Using r2SCAN in VASP, we search for the biaxial strain in the (001) plane at which ScInN2 (C2/m) has a volume per atom of 12.519 Å³, to within 0.030 Å³. Calculations are available only at 0, +1.5, +3 and +4.5 %.

A first run at 0 % returns 12.103 Å³. It is known that stretching a crystal usually gives it more volume. As the result was too low, the search moved to +1.5 % and obtained 12.314 Å³. A straight line through the last two runs reaches the target at about +3.0 %. The nearest available setting, +3 %, gives 12.537 Å³. This value falls within the tolerance, and no further runs are needed.